# Search over biaxial strain in the (110) plane for a target Fermi velocity of TiCrN2 (P4/mmm)

Calculations with PBEsol, performed in Quantum ESPRESSO 7.5, were used to establish at which biaxial strain in the (110) plane the Fermi velocity of TiCrN2 (P4/mmm) came to 4.58 ×10⁵ m/s within a tolerance of 0.02 ×10⁵ m/s. No settings other than -2.4, -1.2, 0, +1.2 and +2.4 % could be used for the runs.

At +2.4 %, the initial calculation yielded 4.98 ×10⁵ m/s. Because the opening run sat at an extreme of the range and its result exceeded the target, the search continued from the one side left open. Setting +1.2 % was tried next and yielded 4.97 ×10⁵ m/s. The direction of the last step was correct, but the target had not yet been reached. A run at 0 % gave 4.91 ×10⁵ m/s. Since the last step had not gone far enough, the next run was made beyond it, at -2.4 %, yielding 4.58 ×10⁵ m/s. As this was within the tolerance, the search stopped at that point.